**The pressure at which AlB3N4 (Pmm2) reaches the wanted minimum direct gap**

For AlB3N4 (Pmm2), we want a minimum direct gap of 4.996 eV (within 0.010 eV) and ask which pressure gives it. Calculations with GLLB-SC in GPAW were used to find out. We did not relax the structures in this step. They had already been relaxed with PBE+D3(BJ). The calculations could be done at 0, 1.5, 3 and 4.5 GPa only.

The run at 0 GPa comes out at 5.251 eV. The value from the first run, at the extreme setting, was too high. With only one direction left to go, we moved on to 3 GPa. This run gave 5.058 eV. Following a straight line through the two latest points, the target should be at roughly 4.0 GPa. At 4.5 GPa, the closest setting available, we get 4.993 eV. That lies within the tolerance of the target, so no more runs are needed.